We search 12 crystals of space group Imm2 for an isotopically pure lattice thermal conductivity at 300 K of 38 W/(m K) within 2 W/(m K), computing one candidate at a time with PBEsol in VASP.

The table below lists the mean atomic mass of every candidate, which is already known.

| candidate | mean atomic mass (u) |
|---|---|
| Al3SbP2 | 44 |
| AlGa2P3 | 43 |
| MgHg2S3 | 87 |
| Ga3Sb2P | 81 |
| AlGa2AsP2 | 51 |
| Zn2BeSe2S | 55 |
| Cd3TeSeS | 96 |
| Zn2CdSe3 | 80 |
| B3SbAsP | 43 |
| Ga3SbP2 | 65 |
| AlGa2As3 | 65 |
| Zn2HgSe2S | 87 |

Among crystals of space group Imm2, those with a higher mean atomic mass mostly have a lower isotopically pure lattice thermal conductivity at 300 K in earlier results, and this guides our choice.

1. The first candidate is Zn2CdSe3, and its isotopically pure lattice thermal conductivity at 300 K comes out as 8 W/(m K).
2. Too low, so you choose Ga3SbP2, whose mean atomic mass is lower at 65 u. The calculation gives 27 W/(m K).
3. A straight line through the last two results puts the target at a mean atomic mass of about 56 u. Of the candidates left, Zn2BeSe2S comes nearest with 55 u, and it gives 16 W/(m K).
4. Contrary to the rule, Zn2BeSe2S moves away from the target. So the mean atomic mass is only part of the picture, and the search goes on. To raise the value, you take AlGa2AsP2, with a lower mean atomic mass (51 u), and obtain 37 W/(m K).

That matches the target of 38 W/(m K), and the search ends after four runs.